### Tuning the density of Ba2YNbO6 (Fm-3m) by biaxial strain in the (001) plane

At what biaxial strain in the (001) plane is the density of Ba2YNbO6 (Fm-3m) equal to 5.940 g/cm³, within 0.010 g/cm³? r2SCAN calculations in GPAW 26.7.0 give the answer. Calculations can be done at -0.75, 0, +0.75 and +1.5 % and at no other setting.

The first run, at 0 %, gives 6.068 g/cm³. +1.5 % comes next, because stretching a crystal usually lowers its density and the value so far is too high. It gives 5.934 g/cm³.

That result is close enough to 5.940 g/cm³. The search stops after two runs. By interpolation, 5.940 g/cm³ itself corresponds to about +1.433 %.